The strain along [0001] under uniaxial stress is sought at which TiAl2Mo3C2 (P3m1) has a mean nearest-neighbour distance of 2.2662 Å, with a tolerance of 0.0006 Å. Calculations with PBEsol in Quantum ESPRESSO 7.5 decide the question. Runs can be performed at -1, 0, +1 and +2 %, and at no other setting.

Run 1: at 0 %, result 2.2580 Å.

The setting +1 % is chosen next, since the value so far is too low and stretching a crystal usually moves its atoms apart. The calculation at +1 % gives 2.2623 Å.

Assuming a straight line through the last two results, the target lies near +1.9 %. The run is made at the closest available setting, +2 %, and gives 2.2666 Å.

With this result the target of 2.2662 Å is reached within the tolerance, and the search stops.